# Which of the crystals of space group P4/mmm has the degree of spin polarisation near the Fermi level I need

Among 11 crystals of space group P4/mmm, I wanted one with a degree of spin polarisation near the Fermi level of 53.65 %, to within 2.00 %. The degree of spin polarisation near the Fermi level was calculated with vdW-DF-cx in SIESTA for one candidate at a time. The crystal structures were relaxed with PBEsol before these calculations. I had the mean atomic mass for every candidate beforehand. Here it is:

| candidate | mean atomic mass (u) |
|---|---|
| GaFe2Au | 94.60 |
| FeCo2Pt | 92.20 |
| FeCo2Ni | 58.10 |
| Co3Pd | 70.80 |
| Co3Ir | 92.25 |
| FeNiPdPt | 104.01 |
| FeCo2Pd | 70.03 |
| CaTi3O6 | 27.97 |
| Fe6PdPt | 79.57 |
| Fe6CuPt | 74.21 |
| BaTi3O6 | 37.69 |

In earlier results for crystals of space group P4/mmm, the degree of spin polarisation near the Fermi level is mostly lower when the mean atomic mass is higher. This trend guides the choice.

First candidate: FeCo2Pt, with 43.09 %. That is too low, so next is a crystal with a lower mean atomic mass: Fe6PdPt, with 79.57 u. It gives 55.07 %. This crystal fits the target within the tolerance, and I stopped the search after two runs.